Screening crystals of space group Pm for a target effective electron mass

Which of 9 crystals of space group Pm has an effective electron mass of 0.33 mₑ, within 0.01 mₑ? We calculate the effective electron mass for one candidate at a time with PBE+D3(BJ) in SIESTA. Before these calculations, we relax all crystal structures with PBEsol.

Earlier calculations provide the following values of the band gap for the candidates.

```
candidate   band gap (eV)
SiGeSnN4              1.8
Al2GaInSe6            0.9
Si2GeSnO8             2.1
Ge2SiN4               3.1
Si5GeN8               4.0
SiGe4SnN8             1.9
Al2GaInS6             1.5
MgCd2HgTe4            0.8
Al2GaInO6             2.0
```

For crystals of space group Pm, earlier results indicate that the band gap and the effective electron mass mostly rise together. The search therefore picks candidates by their band gap.

We start with SiGe4SnN8, which gives 0.26 mₑ. To bring the result up toward the target, we choose a larger band gap: Si2GeSnO8 with 2.1 eV, giving 0.33 mₑ. With this result, the crystal matches the target, and the search finishes.